The task is to find a crystal with a bulk modulus of 154 GPa among 13 crystals of four elements. A result within 5 GPa counts. We run SevenNet-l3i5+D3(BJ) in SevenNet 0.13.0, one candidate at a time.

We already know the volume per atom of every candidate from earlier calculations. Here they are.

```
candidate   structure  volume per atom (Å³)
InCdAgSe3          Cm                 28.14
AlGa2InSb4         Cm                 29.91
LuAlGa2S6          R3                 19.03
Sr2ScTaO6      P4/mmm                 13.42
Sc2GaInN4       P-42m                 13.85
Ba3SrSn4O8         P1                 19.21
Ga5SbAs2P2       Imm2                 22.71
K2AgAuO4          P-1                 15.62
BaSrZr2O6        Pmm2                 14.87
SiGe2Sn3N8         Cm                 11.46
YSc2In3N6        C2/m                 12.58
WMo2Se3S3          Cm                 18.22
Mg2CdHg2S5      I-4m2                 24.33
```

Here a rule from crystals of four elements helps. As the volume per atom goes up, the bulk modulus mostly goes down in these crystals. We choose accordingly. We begin with LuAlGa2S6. Its calculated bulk modulus is 87 GPa. With the result below the target, the search moved to YSc2In3N6, whose volume per atom is smaller at 12.58 Å³, and obtained 180 GPa. A linear estimate gives a volume per atom of about 14.38 Å³. We choose BaSrZr2O6, whose volume per atom of 14.87 Å³ is the closest remaining. The calculation gives 147 GPa. Draw a straight line through the last two results. It puts the target at a volume per atom of about 14.38 Å³. Of the candidates left, Sc2GaInN4 comes nearest, at 13.85 Å³. It gives 146 GPa. This is a setback. Sc2GaInN4 took us away from the target, against the rule of thumb. The volume per atom alone does not decide the result. We go on. To bring the value up, the next candidate has a smaller volume per atom: Sr2ScTaO6 (13.42 Å³). The result is 156 GPa. This crystal meets the target, 154 GPa, and we stop after five runs.